**The formation energy across crystals that contain tin: locating a target value**

Which of 12 crystals that contain tin has a formation energy of −0.519 eV/atom (tolerance 0.100 eV/atom)? Candidates are evaluated sequentially with PBEsol in VASP 6.6.1.

The candidates and their known mean atomic mass:

```json
[
  {"candidate": "Hf4Zn3SnO12", "structure": "Im-3", "mean atomic mass (u)": 61.04},
  {"candidate": "TiSnS4", "structure": "I-4", "mean atomic mass (u)": 49.14},
  {"candidate": "Zn2Sn2C3", "structure": "R3m", "mean atomic mass (u)": 57.74},
  {"candidate": "Ni3Sn", "structure": "Fm-3m", "mean atomic mass (u)": 73.70},
  {"candidate": "ZnSn5BiAsP2", "structure": "Amm2", "mean atomic mass (u)": 100.48},
  {"candidate": "Cd3SnSe4", "structure": "P4/mmm", "mean atomic mass (u)": 96.48},
  {"candidate": "Zn3Ag3Sn2", "structure": "Pm", "mean atomic mass (u)": 94.65},
  {"candidate": "Sn5Se2S3", "structure": "R-3m", "mean atomic mass (u)": 84.77},
  {"candidate": "Sr3Hf2SnO9", "structure": "P-3m1", "mean atomic mass (u)": 58.84},
  {"candidate": "Ni3AgSn2Sb", "structure": "Cm", "mean atomic mass (u)": 91.88},
  {"candidate": "IrSnO4", "structure": "I4_1md", "mean atomic mass (u)": 62.49},
  {"candidate": "Ca2TiSnO6", "structure": "Pmm2", "mean atomic mass (u)": 34.27}
]
```

The selection is guided by earlier results for crystals that contain tin: in these, mean atomic mass and formation energy mostly increase together. Starting with Zn3Ag3Sn2, the formation energy is 0.015 eV/atom. Since the result is too high, the next candidate has a lower mean atomic mass. Sn5Se2S3, with 84.77 u, gives −0.451 eV/atom. The crystal therefore matches the target of −0.519 eV/atom within tolerance, after two runs.